# Which crystal to pick among crystals of space group C2 for a target minimum direct gap

Among 15 crystals of space group C2, the task is to find one with a minimum direct gap of 6.1 eV, within 0.2 eV. Candidates were run with r2SCAN in GPAW, one by one. Below, each candidate is listed with its volume per atom as found in earlier calculations.

| candidate | volume per atom (Å³) |
|---|---|
| ZrSi2GeO8 | 16.3 |
| AlIn3As2P2 | 25.5 |
| Al2In4Sb3As3 | 29.4 |
| In5As3P2 | 27.3 |
| Cs2AlGaS4 | 31.4 |
| AlGaCu2Se2S2 | 20.2 |
| In2CuAgTe2Se2 | 29.0 |
| Al2B3Sb5 | 22.1 |
| SiGeSn2Se4S4 | 27.9 |
| Ti2GeO6 | 16.3 |
| Al2B3As5 | 17.1 |
| Cd4Bi6ICl | 35.8 |
| Ga3In5Te8 | 31.7 |
| ZrSi2O6 | 15.3 |
| HfSi2O6 | 15.2 |

Within crystals of space group C2, the volume per atom and the minimum direct gap have mostly moved in opposite directions in earlier results: a larger volume per atom, a smaller minimum direct gap. That helps decide where to look. Starting with SiGeSn2Se4S4, the calculated minimum direct gap is 2.3 eV. Since the value is too low, the next candidate should have a smaller volume per atom. That is ZrSi2O6, at 15.3 Å³, and it yields 6.2 eV. This crystal meets the target of 6.1 eV and is the one we wanted. The search took two runs.